**Choosing the biaxial strain in the (110) plane for RuO2 (rutile) to reach a set mean nearest-neighbour distance**

We want to find the biaxial strain in the (110) plane at which RuO2 (rutile) has a mean nearest-neighbour distance of 1.940 Å, allowing a tolerance of 0.001 Å. The calculations use r2SCAN in VASP 6.6.1. The available settings for this search are -0.5, 0, +0.5 and +1 %, so the answer has to be taken from these alone.

We begin at 0 %, which yields 1.936 Å. Because stretching a crystal usually moves its atoms apart, a result that is too low tells us which side of the range to try next. We therefore choose +1 % and obtain 1.944 Å. Drawing a straight line through the two most recent points gives roughly +0.50 % for the target. The closest setting we can use is +0.5 %, and it yields 1.940 Å. This lies within the tolerance, which completes the search.